For Sr2CaF6 (Immm), we search for the pressure that gives a volume per atom of 13.2 Å³ within 0.1 Å³. The calculations use PBEsol in Quantum ESPRESSO 7.5. Calculations are possible at 0, 5, 10 and 15 GPa and at no intermediate or further settings.

We start at 0 GPa and obtain 15.0 Å³. The current result is too high. It is known that pressure lowers the volume per atom. The search accordingly steps to 10 GPa, where the value becomes 13.5 Å³.

The direction is right, but the step is too short. At 15 GPa, further along, the result is 13.0 Å³. No available setting meets the target. The neighbours 10 GPa and 15 GPa bracket 13.2 Å³, yet both miss it by more than the tolerance. 15 GPa comes closest, at 13.0 Å³, and linear interpolation places the target near 13.0 GPa.